## Searching crystals of two elements for a wanted mean nearest-neighbour distance

Which of these 9 crystals of two elements has a mean nearest-neighbour distance of 2.012 Å, within 0.050 Å? I calculated the mean nearest-neighbour distance one candidate at a time with LAK in VASP 6.6.1.

The mean atomic mass is already known for each candidate:

```
candidate    structure  mean atomic mass (u)
In2Pd3            R-3m                109.78
CsK          CsCl type                 86.00
CaTe         rock salt                 83.84
Ge2O3           P2_1/c                 38.65
WO2             rutile                 71.95
GeO2            P6_422                 34.88
FeCo           WC type                 57.39
CuW3             Fm-3m                153.77
HgSe       zinc blende                139.78
```

Guide for the choice: in earlier results for crystals of two elements, those with a higher mean atomic mass mostly also have a larger mean nearest-neighbour distance.

1. The first run is for HgSe: 2.736 Å.
2. That's too high, so next is a crystal with a lower mean atomic mass: In2Pd3, at 109.78 u. It gives 2.777 Å.
3. Against the rule of thumb, In2Pd3 moved away from the target. Mean atomic mass is a guide, not the whole story. A result above the target was obtained, so WO2 was selected, having a lower mean atomic mass of 71.95 u. The calculation gave 1.981 Å.

That matches the target of 2.012 Å, and the search is done after three runs.